## Searching among crystals of space group P3m1 for a target effective electron mass

Which of 9 crystals of space group P3m1 has an effective electron mass of 1.0 mₑ, within 0.1 mₑ? The effective electron mass is calculated for one candidate at a time, with PBEsol in SIESTA 5.4.2. The geometries entering these calculations come from an earlier relaxation with PBE.

Earlier calculations give the minimum direct gap for each candidate, as shown below.

| candidate | minimum direct gap (eV) |
|---|---|
| Si5GeC6 | 3.011 |
| CaZnCd2O4 | 0.590 |
| Y2Al5BN8 | 2.293 |
| MgZn4GeO6 | 1.085 |
| SrLiLaHf3O9 | 3.484 |
| ZrSi7C8 | 0.958 |
| LaScO3 | 3.600 |
| Ti3Pt3SiGe2 | 1.335 |
| MgZn4CdO6 | 0.348 |

For crystals of space group P3m1, earlier results indicate that a larger minimum direct gap mostly goes with a larger effective electron mass, and the choice of candidates is guided by this.

The calculation for CaZnCd2O4, the first candidate, yields 0.2 mₑ.

This is too low, so a crystal with a larger minimum direct gap is chosen next: Si5GeC6, with a minimum direct gap of 3.011 eV. It gives 0.4 mₑ.

The result falls short of the target. The next candidate therefore has a larger minimum direct gap: LaScO3 (3.600 eV), which gives 1.0 mₑ.

This crystal is therefore the one that was sought, and the search ends here.